Among 10 films that contain selenium, we seek one whose minimum direct gap is 1.46 eV, within 0.04 eV. Calculations with PBEsol in Quantum ESPRESSO 7.5 check the candidates one at a time.

For each candidate, the mean nearest-neighbour distance comes from earlier calculations. They are listed here.

```
candidate        crystal structure    film  mean nearest-neighbour distance (Å)
CdSe2O5(001)                  C2/c   7.8 Å                                 1.77
ZnCdSe2(11-20)                 R3m   8.3 Å                                 2.45
CdSe(11-20)               wurtzite  10.8 Å                                 2.60
CdPbSe2(10-10)              P6_3mc   3.7 Å                                 2.64
CdHgSeS(11-20)                 R3m   4.2 Å                                 2.49
HgSe(10-10)                 P3_121   6.1 Å                                 2.52
Pb4TeSe2S(100)              I4/mmm  15.4 Å                                 2.92
Zn2TeSe(11-20)                 R3m   6.2 Å                                 2.45
Cd5TeSe2S2(100)              I-4m2   4.3 Å                                 2.52
SnPbSeS(11-20)                 R3m   6.3 Å                                 2.64
```

Among films that contain selenium, a larger mean nearest-neighbour distance mostly goes with a smaller minimum direct gap, according to earlier results. The search uses this to pick the next candidate.

The search begins with CdSe(11-20). The calculation gives 1.37 eV.

That is too low. So the next crystal should have a smaller mean nearest-neighbour distance. We pick HgSe(10-10), with 2.52 Å. It gives 0.76 eV.

This goes the wrong way. HgSe(10-10) did not follow the trend, which shows that the mean nearest-neighbour distance alone does not decide. We continue. To bring the value up, we need a smaller mean nearest-neighbour distance. ZnCdSe2(11-20) has 2.45 Å and gives 1.57 eV.

To bring the value down, we need a larger mean nearest-neighbour distance. CdHgSeS(11-20) has 2.49 Å and gives 1.49 eV.

This crystal is the one that was sought, and the search stops.